Calculations with r2SCAN, performed in the unnamed code, were used to establish at which thickness of a film with (010) faces the density of states near the Fermi level of NiCu2 (Immm) came to 0.789 states/eV per atom within a tolerance of 0.010 states/eV per atom. Only the settings 3.5, 7, 10.6 and 14.1 Å were accessible to the calculations.

The search began at 3.5 Å, where the result was 0.956 states/eV per atom. Because the opening run sat at an extreme of the range and its result exceeded the target, the search continued from the one side left open. Setting 10.6 Å was tried next and yielded 0.705 states/eV per atom. The results at 3.5 Å and 10.6 Å bracketed the target. A run at 7 Å, which lay between them, gave 0.787 states/eV per atom. This value satisfied the tolerance set for the target, and the search finished after three runs in total.